**Finding a crystal with a set density of states near the Fermi level among crystals that contain vanadium**

Runs with PBE in Quantum ESPRESSO 7.5 are used to find a crystal with a density of states near the Fermi level of 0.294 states/eV per atom, within 0.020 states/eV per atom. There are 10 crystals that contain vanadium to choose from, and they are calculated one at a time.

For each candidate, the volume per atom is already known from previous calculations. The table collects these values.

| candidate | volume per atom (Å³) |
|---|---|
| HfV2MoN4 (P2/m) | 9.9 |
| VInSnC (P3m1) | 20.0 |
| TaVC2 (P-6m2) | 10.1 |
| SrVO3 (cubic perovskite) | 11.5 |
| NbV2Al (Ama2) | 15.1 |
| TiVWN3 (Amm2) | 9.6 |
| V2O5 (I4/mmm) | 15.6 |
| VWCN (R3m) | 9.9 |
| BaSrV2S6 (P-6m2) | 21.7 |
| VB (Cmcm) | 9.1 |

The choice of candidates is guided by earlier results. For crystals that contain vanadium, those with a larger volume per atom mostly have a higher density of states near the Fermi level.

1. The first run is for NbV2Al. It gives 1.512 states/eV per atom.
2. The target is lower than this. A smaller volume per atom is needed. VB, with 9.1 Å³, yields 0.308 states/eV per atom.

This value is close enough to the target. No further crystal is checked.